We want to find the biaxial strain in the (001) plane at which Ga2SbP (P-4m2) has a volume per atom of 24.323 Å³, with a tolerance of 0.020 Å³. To do this, we run PBE+D4 calculations in CP2K at several settings. Runs were not possible at arbitrary settings. We could use 0, +0.5, +1 and +1.5 % and no others.

At 0 %, the starting point, the calculation yields 24.186 Å³.

The result so far is too low. Since stretching a crystal usually gives it more volume, the next setting should lie on the side that corrects this, so we ran +1 %, which gave 24.449 Å³.

From a linear estimate based on the last two runs, about +0.52 % should reach the target. The closest setting available is +0.5 %, giving 24.321 Å³.

This meets the target within the tolerance, and the search stops here. All together, three runs were made.